### Which of the crystals of three elements comes closest to the wanted longitudinal speed of sound

The question here is which of 10 crystals of three elements has a longitudinal speed of sound of 7.3 km/s, within 0.1 km/s, where the longitudinal speed of sound is calculated with optB86b-vdW in VASP one candidate at a time.

For each candidate, the volume per atom is known from earlier work, and the table below summarises it.

```
candidate  structure  volume per atom (Å³)
LiAl2Rh      Heusler                  13.6
MgZnO2          P3m1                  12.0
Al2RhOs      Heusler                  13.5
ScAlN2         P-4m2                  12.4
ZrTaC2        P4/mmm                  11.9
GaAgSe2        P-4m2                  25.0
In4PN3         P-43m                  18.0
ScAl3N4        P-43m                  11.5
Sc4Al3Ru       Im-3m                  18.2
ZrRu3C         Pm-3m                  13.5
```

Since earlier results for crystals of three elements show that those with a larger volume per atom mostly have a lower longitudinal speed of sound, we let the volume per atom guide which candidate comes next.

The first candidate is ScAl3N4, and its longitudinal speed of sound comes out as 9.4 km/s. That is too high, so a crystal with a larger volume per atom is next: Sc4Al3Ru, whose volume per atom is 18.2 Å³. It gives 6.5 km/s. Fitting a straight line through the two most recent results gives a volume per atom of about 16.4 Å³, and the nearest remaining candidate, In4PN3 at 18.0 Å³, yields 5.1 km/s. With In4PN3 the value moved the wrong way, so factors other than the volume per atom must play a part. The search goes on. Because the result is too low, we choose MgZnO2 next, whose volume per atom of 12.0 Å³ is smaller. Its value is 6.7 km/s. Below target. A candidate with a smaller volume per atom is taken: ZrTaC2, volume per atom = 11.9 Å³, giving 7.3 km/s. This crystal therefore fulfils the search, which ends after five runs.